### Finding the pressure that gives TaAlRu2 (Heusler) the wanted volume per atom

I looked for the pressure that brings the volume per atom of TaAlRu2 (Heusler) to 14.223 Å³, within 0.040 Å³, using PBE in VASP. The calculations can only be done at 0, 5, 10 and 15 GPa. Any answer has to come from that set.

At 0 GPa, the first calculation comes out at 14.774 Å³.

The current value is too high, and pressure lowers the volume per atom. That makes 10 GPa the sensible next step. It gave 14.224 Å³.

This one is inside the tolerance, which ends the search.